Using r2SCAN+D3(BJ) in the unnamed plane-wave code, we search for the biaxial strain in the (001) plane at which the in-plane stress of TiO2 (P4_2/mnm) equals −4.31 GPa to within 0.40 GPa. In answering this, we are restricted to the settings at which a run can be made, namely -1, -0.5, +0.5 and +1 %.

The first run, at +1 %, gives 3.79 GPa. To correct a value that is too high, we use the fact that more stretching needs more tensile stress. It points to −0.5 % as the next setting, for which we find −2.00 GPa. If we draw a straight line through the last two results, it meets the target at roughly −1.10 %. We therefore run at −1 %, the closest setting available, and obtain −4.08 GPa. This meets the target of −4.31 GPa within the tolerance, which brings the search to an end.